We want to know at which biaxial strain in its plane the film height of In6Se5S (single layer) reaches 5.313 Å, within 0.006 Å. We answer this with PET-MAD-S 1.6 calculations in UPET 0.3.1. Runs are available at -1, 0, +1 and +2 % and at no other settings.

The search opens with a run at 0 %, which gives 5.400 Å. The value lies above the target. One point does not show the direction of change, so we try +2 % next and get 5.315 Å. That is within the tolerance, and the search stops here, after two runs in total.